# Target mean nearest-neighbour distance for SnPb4TeSe4 (R3m) through adjustment of the biaxial strain in the (0001) plane

We want to find the biaxial strain in the (0001) plane at which SnPb4TeSe4 (R3m) has a mean nearest-neighbour distance of 3.0570 Å, give or take 0.0010 Å. The runs use rev-vdW-DF2 in VASP. Only the settings -2.25, -1.5, -0.75 and 0 % can be computed, and the search is restricted to these values.

We start at 0 % and obtain 3.0810 Å.

The result so far is too high, and stretching a crystal usually moves its atoms apart. On that basis the search continues with -0.75 %, which returns 3.0734 Å.

Following a straight line through the last two runs leads to roughly -2.37 %. The closest available setting, -2.25 %, yields 3.0574 Å.

The result lies within the tolerance, which completes the search after three runs.